At which biaxial strain in the (0001) plane does the in-plane stress of Ag3AsSe3 (R3c) reach -0.365 GPa, within 0.050 GPa? Calculations with r2SCAN in VASP answer this. The available runs use -1.5, -0.75, +0.75 and +1.5 %, and nothing lies in between.

At +0.75 %, the first calculation yields 0.262 GPa. The current result is too high. Since more stretching needs more tensile stress, the next run moves to -0.75 %, which gives -0.205 GPa. Drawing a straight line through the last two results, we expect the target at about -1.26 %. The closest setting we can use is -1.5 %, which yields -0.389 GPa. This meets the target of -0.365 GPa within the tolerance, after three runs in total.

The following table collects all the runs from this section in the order of calculation.

| strain (%) | in-plane stress (GPa) |
|---|---|
| 0.75 | 0.262 |
| -0.75 | -0.205 |
| -1.5 | -0.389 |